The question is which of 11 point defects in crystals that contain platinum has a substitution energy of -0.575 eV, within 0.090 eV. We calculate the substitution energy with r2SCAN in the unnamed plane-wave code, one candidate at a time.

For each candidate, the change in volume per atom is known from previous calculations, as listed below.

```
candidate,crystal structure,defect,change in volume (%)
ThPt2,cubic Laves,"La-doped, cell of 24 atoms",0.0
Pt2Bi3Sb,R-3,"Cd-doped, cell of 24 atoms",0.4
Al4CuPt,R-3m,"Cd-doped, cell of 24 atoms",1.7
Mg2Pt,I4/mcm,"Tl-doped, cell of 24 atoms",0.8
HgPt5P,P4/mmm,"Ir-doped, cell of 28 atoms",-0.2
Ni3Pd2Pt3Si4,Pm,"Ga-doped, cell of 24 atoms",0.7
Y3Pt4,R-3,"Ag-doped, cell of 28 atoms",0.5
Pt,fcc,"Cu-doped, cell of 27 atoms",-0.8
PdPt3Si2Ge2,Pm,"Ga-doped, cell of 32 atoms",0.2
PtMo3,Pm-3n,"Pd-doped, cell of 32 atoms",-0.1
Ni3PtSi4,Pm,"Ag-doped, cell of 32 atoms",2.5
```

Earlier results for point defects in crystals that contain platinum show that those with a larger change in volume per atom mostly have a higher substitution energy. We use this to guide the choice of candidates.

Our first calculation was for Cd-doped Al4CuPt. Its substitution energy is 1.264 eV. Too high. We therefore moved to a smaller change in volume per atom and took La-doped ThPt2, with 0.0 %. It yields -0.240 eV. A straight line through the last two results puts the target at a change in volume per atom of about -0.4 %. Of the remaining candidates, Ir-doped HgPt5P (-0.2 %) comes nearest, and it gives 1.249 eV. Here the rule of thumb fails. Ir-doped HgPt5P moves away from the target, so more than the change in volume per atom matters. Since the value is too high, we picked Cu-doped Pt, which has a smaller change in volume per atom of -0.8 %. The result is -0.562 eV. This crystal meets the target within the tolerance, so no further candidates were needed after four runs.